## Setting the strain normal to the plane of Ba3Cd2As4 (C2/m) by biaxial strain in the (100) plane

For Ba3Cd2As4 (C2/m), I searched for the biaxial strain in the (100) plane that gives a strain normal to the plane of 0.910 %, within 0.100 %. The runs used CHGNet 0.3.0+D3(BJ) in the chgnet package. The runs are limited to -1, -0.5, +0.5 and +1 %.

Starting at -0.5 %, I got 0.557 %. The current value is too low. The relevant fact here is that a crystal that is stretched in a plane usually gets thinner across it. Following it, the next setting is -1 %. That run gives 1.180 %. No setting meets the tolerance. -1 % and -0.5 % are neighbours, and the target of 0.910 % falls between their results. Both miss it by too much. The nearest is -1 % at 1.180 %. Interpolating linearly, the target would be reached near -0.78 %.